Searching crystals of space group I4/mmm for a chosen minimum direct gap

Using PBEsol in VASP 6.6.1, we calculate the minimum direct gap of 10 crystals of space group I4/mmm one at a time until one reaches 3.47 eV, within 0.10 eV. We already know the formation energy of each candidate from previous calculations. The values are as follows.

```json
[
  {"candidate": "MgSn2SeS2", "formation energy (eV/atom)": -0.71},
  {"candidate": "Ti2N2O", "formation energy (eV/atom)": -2.06},
  {"candidate": "Sr2Zn3As2O2", "formation energy (eV/atom)": -1.34},
  {"candidate": "Na3Ca2Cl7", "formation energy (eV/atom)": -2.00},
  {"candidate": "Al3InN4", "formation energy (eV/atom)": -0.83},
  {"candidate": "Rb2Li2Br2O", "formation energy (eV/atom)": -1.58},
  {"candidate": "KAgO", "formation energy (eV/atom)": -0.82},
  {"candidate": "KCuO", "formation energy (eV/atom)": -1.00},
  {"candidate": "Zr3Hf2O10", "formation energy (eV/atom)": -3.56},
  {"candidate": "KCu2BN2", "formation energy (eV/atom)": 0.02}
]
```

Among crystals of space group I4/mmm, a higher formation energy mostly goes with a smaller minimum direct gap, according to earlier results. This guides our next pick. We start with MgSn2SeS2, whose minimum direct gap comes out at 0.32 eV. Too low. A lower formation energy should help, so we try Zr3Hf2O10 (-3.56 eV/atom) and get 3.51 eV. That value matches the target, 3.47 eV, and the search ends after two runs.